### The search for a specified change in volume per atom among gallium-doped crystals

Among 13 gallium-doped crystals, we seek one with a change in volume per atom of -1.057 % (within 0.100 %). Candidates are calculated singly, with MACE-MPA-0 in MACE 0.3.16, until one meets this. The following table shows the distance to the site's neighbours of the candidates, as found in earlier calculations.

```json
[
  {"candidate": "SiGe", "crystal structure": "P-6m2", "defect": "Ga-doped, cell of 72 atoms", "mean distance to neighbours (Å)": 2.4266},
  {"candidate": "SiGe3O8", "crystal structure": "Pmmm", "defect": "Ga-doped, cell of 36 atoms", "mean distance to neighbours (Å)": 1.9390},
  {"candidate": "PbS", "crystal structure": "rock salt", "defect": "Ga-doped, cell of 32 atoms", "mean distance to neighbours (Å)": 2.9431},
  {"candidate": "NaAu2", "crystal structure": "cubic Laves", "defect": "Ga-doped, cell of 24 atoms", "mean distance to neighbours (Å)": 2.6761},
  {"candidate": "MgZnO2", "crystal structure": "P3m1", "defect": "Ga-doped, cell of 32 atoms", "mean distance to neighbours (Å)": 1.9059},
  {"candidate": "AlIn3Sb2P2", "crystal structure": "Cm", "defect": "Ga-doped, cell of 32 atoms", "mean distance to neighbours (Å)": 2.5636},
  {"candidate": "InPt3", "crystal structure": "Cu3Au type", "defect": "Ga-doped, cell of 32 atoms", "mean distance to neighbours (Å)": 2.8151},
  {"candidate": "Mg2SiGeO6", "crystal structure": "R3", "defect": "Ga-doped, cell of 40 atoms", "mean distance to neighbours (Å)": 1.9876},
  {"candidate": "NbSi2", "crystal structure": "I4/mmm", "defect": "Ga-doped, cell of 27 atoms", "mean distance to neighbours (Å)": 2.7228},
  {"candidate": "InSb", "crystal structure": "zinc blende", "defect": "Ga-doped, cell of 32 atoms", "mean distance to neighbours (Å)": 2.7115},
  {"candidate": "Si3N4", "crystal structure": "P31c", "defect": "Ga-doped, cell of 28 atoms", "mean distance to neighbours (Å)": 1.8863},
  {"candidate": "Th3B2C3", "crystal structure": "P2/m", "defect": "Ga-doped, cell of 32 atoms", "mean distance to neighbours (Å)": 1.9172},
  {"candidate": "TiCdAg2O4", "crystal structure": "P-3m1", "defect": "Ga-doped, cell of 32 atoms", "mean distance to neighbours (Å)": 2.0802}
]
```

Within gallium-doped crystals, earlier calculations suggest that a larger distance to the site's neighbours usually comes with a smaller change in volume per atom. That tendency guides which candidate is tried next.

First, Ga-doped NbSi2 is calculated, giving 0.458 %.

The result is above the target. We therefore move to a larger distance to the site's neighbours and take Ga-doped PbS (2.9431 Å), which gives -1.358 %.

Assuming a straight line through the last two results gives an estimated distance to the site's neighbours of 2.9066 Å. Of the candidates still open, Ga-doped InPt3, with 2.8151 Å, is closest. It gives -0.991 %.

This crystal is therefore the one we were looking for, and no further candidates need checking.